Using PBE0@PBE in GPAW, we calculate the band gap of 10 crystals that contain selenium one after the other until one reaches 0.77 eV within 0.06 eV. We take the crystal structures from relaxations carried out beforehand with r2SCAN+D3(BJ).

The table below gives the known mean atomic mass of each candidate.

```
candidate    structure  mean atomic mass (u)
SnSeS             C2/m                 76.58
SnSeS           P6_3mc                 76.58
Zr2Hf3SeS9          Cm                 72.36
InSe              C2/m                 96.90
Ga2SeS             R3m                 62.62
Ga2TeSe             Cm                 86.50
BiSb3Te3Se3         Cm                119.40
As2Se3          P2_1/c                 77.35
GeSnSe3S          P3m1                 76.72
WSe2          P6_3/mmc                113.93
```

The choice of the next candidate follows a trend seen in earlier results for crystals that contain selenium: a higher mean atomic mass mostly comes with a smaller band gap.

We take GeSnSe3S first and obtain a band gap of 1.25 eV.

The value lies above the target. We therefore choose Ga2TeSe, with a higher mean atomic mass of 86.50 u, and obtain 2.38 eV.

The rule of thumb fails for Ga2TeSe, whose result lies further from the target. The mean atomic mass therefore does not determine everything, and we carry on. We are above the target and move to BiSb3Te3Se3, whose mean atomic mass of 119.40 u is higher. This gives 0.78 eV.

Here the result agrees with the target of 0.77 eV, which identifies this crystal as the one sought.